We look for a crystal among 13 crystals that contain tin whose minimum direct gap is 4.6 eV, to within 0.1 eV. Each candidate is calculated in turn, using HSE06@PBE in GPAW 26.7.0. Before these calculations, all structures had been relaxed with PBEsol.

The known mean atomic mass of each candidate is given in the following table.

<table>
<tr><th>candidate</th><th>structure</th><th>mean atomic mass (u)</th></tr>
<tr><td>MgSnO3</td><td>R-3</td><td>38.2</td></tr>
<tr><td>SrMoSnO6</td><td>P312</td><td>44.3</td></tr>
<tr><td>HfZn2SnO6</td><td>P2_1/c</td><td>52.4</td></tr>
<tr><td>Si5SnN8</td><td>R-3m</td><td>26.5</td></tr>
<tr><td>Hf2SnPbO6</td><td>P4/mmm</td><td>77.9</td></tr>
<tr><td>CaGaSnH</td><td>P3m1</td><td>57.4</td></tr>
<tr><td>CsSnF3</td><td>cubic perovskite</td><td>61.7</td></tr>
<tr><td>WSnO5</td><td>I4mm</td><td>54.6</td></tr>
<tr><td>Ge3SnO8</td><td>C2</td><td>38.7</td></tr>
<tr><td>K2SnCl6</td><td>P4/mnc</td><td>45.5</td></tr>
<tr><td>SrSnB2O6</td><td>R-3</td><td>32.4</td></tr>
<tr><td>BaAl2SnO6</td><td>I-42m</td><td>40.6</td></tr>
<tr><td>ZrHfSn2O6</td><td>P4/mmm</td><td>60.3</td></tr>
</table>

The choice of candidates follows a trend seen in earlier results for crystals that contain tin. In these, a higher mean atomic mass usually comes with a smaller minimum direct gap.

1. Candidate one is ZrHfSn2O6. Its calculated minimum direct gap is 2.7 eV.
2. The result falls short of the target. So we choose Ge3SnO8, whose mean atomic mass is lower at 38.7 u. Its result is 4.6 eV.

This crystal meets the requirement. The search ends after two runs.